The Poisson's ratio of Y2O3 (R-3c) depends on the share of Y replaced by Lu. Runs with MACE-MPA-0+D3(BJ) in MACE are used to find where it comes to 0.2907, within 0.0010. Runs can only be done at 0, 25, 50, 75 and 100 %. Nothing in between is available.

Starting at 100 %, the calculation returns 0.2870. Run 1 was at an end of the available range. The value was too low. The search continues on the one remaining side. Setting 75 % gives 0.2913. That is close enough to the target of 0.2907, so the search stops here after two runs. For exactly 0.2907, interpolation between the runs suggests about 78.5 %.